Locating a given volume per atom among crystals that contain zirconium

A search was made among 15 crystals that contain zirconium for a volume per atom of 12.8 Å³, within 0.5 Å³, with each candidate calculated in turn using r2SCAN in VASP 6.6.1.

The mean atomic mass of each candidate was already known and is listed in the following table.

| candidate | structure | mean atomic mass (u) |
|---|---|---|
| ZrHf2TiSi4 | Pm | 76.1 |
| ZrIr2 | cubic Laves | 158.6 |
| ZrHfO4 | R-3m | 55.6 |
| Zr4WSi5 | R-3m | 68.9 |
| ZrTa3C2 | C2/m | 109.7 |
| Li4ZrTiO6 | C2 | 21.9 |
| Sr3Zr3In2C2 | P-4m2 | 79.0 |
| ZrHfTe2Se2 | P2/m | 113.8 |
| Zr3NbC4 | Pm-3m | 51.8 |
| ZrHf3O8 | Immm | 62.9 |
| ZrTi2TaSi8 | Amm2 | 49.4 |
| ZrW3O8 | P1 | 64.2 |
| KZr2BiO6 | P4/mmm | 52.7 |
| KLaZrHfO6 | I-4 | 54.4 |
| ZrNb2GeO8 | I-42m | 39.8 |

The choice of candidates was guided by earlier results for crystals that contain zirconium, in which the volume per atom was mostly larger where the mean atomic mass was higher.

The search began with ZrHfO4, which gave a volume per atom of 10.8 Å³.

As the value fell short of the target, the next candidate was Zr4WSi5, whose mean atomic mass was higher at 68.9 u. The result was 18.8 Å³.

A linear estimate based on the last two results gave a mean atomic mass of about 58.9 u. The candidate ZrHf3O8, with 62.9 u, was closest and resulted in 12.5 Å³.

The value agreed with the target of 12.8 Å³, so this crystal was taken as the one sought.